For Ca2ScVO6 (I4/m), we vary the biaxial strain in the (001) plane and calculate the strain normal to the plane with r2SCAN+rVV10 in the unnamed code until it meets 0.7 %, within 0.1 %. Our setup supports runs at -2, -1, +1 and +2 % only.

A first run at −2 % returns 1.3 %.

The current result is too high, and a crystal that is stretched in a plane usually gets thinner across it. The next run therefore uses +1 % and yields −0.6 %.

The last two runs, joined by a straight line, point to roughly −1.1 %. At −1 %, the nearest available setting, the result is 0.7 %.

The result matches the target of 0.7 % within the tolerance, and the search stops after three runs.